At which pressure does Al4CuRh (Cmmm) have a density of 4.81 g/cm³, within 0.03 g/cm³? The calculations below, done with r2SCAN in VASP 6.6.1, answer this. The setup allows runs at 0, 5, 10 and 15 GPa and at no other settings.

Starting at 0 GPa gives 4.64 g/cm³.

The value so far is too low. Since pressure raises the density, the next run was 5 GPa, which gave 4.82 g/cm³.

That is within the tolerance of the target, so the search ends here.